This workflow searches 12 point defects in crystals that contain germanium for one whose maximum gap near the Fermi level equals 0.5 eV to within 0.1 eV, calculating candidates one after another with LAK in VASP.

The table below lists the distance to the site's neighbours of each candidate, as known from earlier calculations.

\begin{tabular}{lrrr}
\hline
candidate & crystal structure & defect & mean distance to neighbours (Å) \\
\hline
Si6Ge5Sn & P3m1 & 5.56\% Ga & 2.4821 \\
SiGe & Imm2 & Bi-doped, cell of 32 atoms & 2.6961 \\
Si3Ge4Sn3 & Cm & Al-doped, cell of 30 atoms & 2.6193 \\
Si7Ge & P-43m & P-doped, cell of 32 atoms & 2.3498 \\
SiGeSnN4 & Pm & Ga-doped, cell of 28 atoms & 1.9110 \\
SiGe3O8 & Cmmm & Bi-doped, cell of 24 atoms & 2.1469 \\
Sc2Ge2S5 & – & 20\% As, sheet & 2.6766 \\
Si2GeSn & R3m & Mg-doped, cell of 28 atoms & 2.5720 \\
Ge3N4 & P6\_3/m & 16.7\% Ag & 2.1025 \\
Si6Ge5C & Cm & 20\% P & 2.3129 \\
GeS2 & – & 25\% In, sheet & 2.4652 \\
GeSn3O8 & P2 & Sb-doped, cell of 24 atoms & 2.0272 \\
\hline
\end{tabular}

The choice is guided by earlier results for point defects in crystals that contain germanium, where the maximum gap near the Fermi level is mostly smaller when the distance to the site's neighbours is larger.

Starting the search, Al-doped Si3Ge4Sn3 is calculated first and gives 0.3 eV.

With the last result too low, Mg-doped Si2GeSn is chosen next for its smaller distance to the site's neighbours of 2.5720 Å. Its calculation gives 0.2 eV.

Here the rule of thumb fails: Mg-doped Si2GeSn moves the result away from the target, showing that the distance to the site's neighbours alone does not determine it. The workflow continues with another candidate. With the last result too low, GeS2 with 25% In is chosen next for its smaller distance to the site's neighbours of 2.4652 Å. Its calculation gives 2.0 eV.

A straight line through the last two results puts the target at a distance to the site's neighbours of about 2.5542 Å. Of the remaining candidates, Si6Ge5Sn with 5.56% Ga comes closest with 2.4821 Å, and it gives 0.5 eV.

This crystal satisfies the target within the tolerance, which ends the search after four runs.